The biaxial strain in the (0001) plane is sought at which the mean nearest-neighbour distance of Si3C2 (R3m) comes to 1.927 Å, within 0.001 Å. The mean nearest-neighbour distance is calculated with rev-vdW-DF2 in VASP. Runs can be made only at -4.5, -3, -1.5 and 0 %.

Run 1 (-3 %): 1.915 Å. Result so far: too low. Known relation: stretching a crystal usually moves its atoms apart. Next setting accordingly: -1.5 %. Value: 1.924 Å.

The step helped but fell short. Going further, to 0 %, gives 1.926 Å. The result lies within the tolerance around the target 1.927 Å. The search stops after three runs.